Pressure needed for the target Fermi velocity of TiTaAl2 (Pmmm)

Using WC in FLEUR, we search for the pressure at which the Fermi velocity of TiTaAl2 (Pmmm) equals 4.165 ×10⁵ m/s within 0.005 ×10⁵ m/s. All calculations use structures relaxed with PBEsol. Calculations can be run at 0, 1.5, 3 and 6 GPa and at no other settings.

Starting at 0 GPa gives 4.108 ×10⁵ m/s. Result of the first run: too low, at the end of the range of settings. The search therefore continues on the one remaining side, with 1.5 GPa, which gives 4.139 ×10⁵ m/s. The last two runs, joined by a straight line, point to about 2.8 GPa. The nearest setting available is 3 GPa, which gives 4.166 ×10⁵ m/s. This is close enough to the target, and the search ends after three runs.

Runs to date, in order of execution:

| pressure (GPa) | mean Fermi velocity (×10⁵ m/s) |
|---|---|
| 0 | 4.108 |
| 1.5 | 4.139 |
| 3 | 4.166 |